The question was which of 9 crystals that contain tantalum had a mean nearest-neighbour distance of 2.7665 Å, within 0.0300 Å. I calculated the mean nearest-neighbour distance for one candidate at a time with MACE-MPA-0 in MACE.

Each candidate's mean atomic mass was known in advance and is given here.

| candidate | mean atomic mass (u) |
|---|---|
| TaMo2N3 (R32) | 69.1 |
| TaNbMoC3 (I4mm) | 67.6 |
| Rb2KTa3O9 (P3m1) | 59.8 |
| Ba3Ta2O8 (R-3m) | 69.4 |
| Ta2Bi3N3O4 (I-4m2) | 91.2 |
| Ta2Al3Pt (R-3m) | 106.3 |
| TaN (NiAs type) | 97.5 |
| TaRh3 (Cu3Au type) | 122.4 |
| TaMo (CsCl type) | 138.4 |

Among crystals that contain tantalum, earlier results showed mean atomic mass and mean nearest-neighbour distance mostly rising together: a higher mean atomic mass usually meant a larger mean nearest-neighbour distance. This guided the choice.

I started with TaMo, which gave 2.7992 Å. The result was above the target, so the next candidate needed a lower mean atomic mass. I chose TaRh3 (122.4 u), which gave 2.7599 Å. With this crystal inside the tolerance, the search was complete after two runs.